**Dependence of the minimum direct gap of Cd2SeS (P3m1) on the thickness of a film with (11-20) faces**

For Cd2SeS (P3m1), the thickness of a film with (11-20) faces is varied until the calculated minimum direct gap equals 1.840 eV within 0.040 eV. All runs use PBEsol in Quantum ESPRESSO 7.5. Calculations are available only at the settings 4.2, 6.3, 8.4 and 10.5 Å.

A first calculation at 8.4 Å gives a value of 1.692 eV. A second point is needed, as the value is too low but one run cannot show which way to go. At 6.3 Å, the result is 1.865 eV. That result is within the tolerance, and the search is complete after two runs.